**Adjustment of biaxial strain in its plane to set the film height of BiSbTe3 (single layer)**

This section finds, by PET-MAD-S 1.6 calculations in UPET, the biaxial strain in its plane at which the film height of BiSbTe3 (single layer) comes within 0.008 Å of 7.509 Å. Calculations are available only at -1, -0.5, 0, +0.5 and +1 %.

An initial calculation at +1 % gives 7.478 Å. The value from the first run, taken at the outermost setting, was too low. This left one side of the range open, and 0 % was tried next, with the result 7.557 Å. A straight line through the last two results puts the target near +0.61 %. At +0.5 %, the nearest setting available, the value is 7.512 Å. The deviation from the target 7.509 Å is within the tolerance, so the search stops here.

The following table lists all runs, ordered by time of execution.

| strain (%) | height (Å) |
|---|---|
| 1 | 7.478 |
| 0 | 7.557 |
| 0.5 | 7.512 |